Calculations with rev-vdW-DF2 in Quantum ESPRESSO locate the biaxial strain in the (001) plane that brings the band gap of CrMoO6 (P2_1/m) to 1.326 eV, within 0.005 eV. The computed data cover only the settings -2.25, -1.5, -0.75 and 0 %.

The search starts at 0 %, with 1.391 eV. A value above the target at the outermost setting leaves settings on one side only. The next, -0.75 %, yields 1.361 eV.

A straight line through the last two runs reaches the target at about -1.62 %, and the nearest available setting, -1.5 %, gives 1.325 eV. The target of 1.326 eV is thus met within the tolerance.